The aim was to find, among 8 crystals that contain barium, one whose band gap is 3.43 eV to within 0.10 eV, calculating candidates one after another with WC in SIESTA. All structures were relaxed with LDA before these calculations. The candidates and their known mean atomic mass are as follows.

```json
[
  {"candidate": "BaSrRu2O6", "structure": "Imm2", "mean atomic mass (u)": 52},
  {"candidate": "KBaTi2O6", "structure": "P4/mmm", "mean atomic mass (u)": 37},
  {"candidate": "BaSrHf2O6", "structure": "Amm2", "mean atomic mass (u)": 68},
  {"candidate": "Ba2CaZr4PbO12", "structure": "I4/mmm", "mean atomic mass (u)": 54},
  {"candidate": "BaPbH4", "structure": "P-6m2", "mean atomic mass (u)": 58},
  {"candidate": "BaSrZr2O6", "structure": "P4/mmm", "mean atomic mass (u)": 50},
  {"candidate": "BaCaZr2O6", "structure": "P4/mmm", "mean atomic mass (u)": 46},
  {"candidate": "BaZr2PbO6", "structure": "P4/mmm", "mean atomic mass (u)": 62}
]
```

For crystals that contain barium, earlier results show a larger band gap mostly where the mean atomic mass is higher, so this trend guides the search.

A first calculation for BaSrHf2O6 yields a band gap of 3.60 eV. Since the result is too high, we chose BaZr2PbO6, whose mean atomic mass is lower at 62 u, and obtained 3.39 eV. This is within the tolerance, so the crystal sought has been found after two runs.